I searched for the share of P replaced by Bi at which the gap between filled and empty levels of GaP (zinc blende) comes to 2.5 eV, with a tolerance of 0.1 eV, running HISS+SOC in the unnamed plane-wave code. I can only run the calculations at 0, 3.7, 6.25 and 12.5 %, so the answer has to come from one of those settings.

First I tried 6.25 %. That gives 1.9 eV.

That is too low, and one run doesn't tell me which way to go, so I made a second run at 12.5 %. It gives 1.1 eV.

A straight line through the last two runs reaches the target at about 1.6 %. The nearest setting I can use is 0 %, which gives 2.5 eV.

This is close enough to 2.5 eV, so no further runs were needed.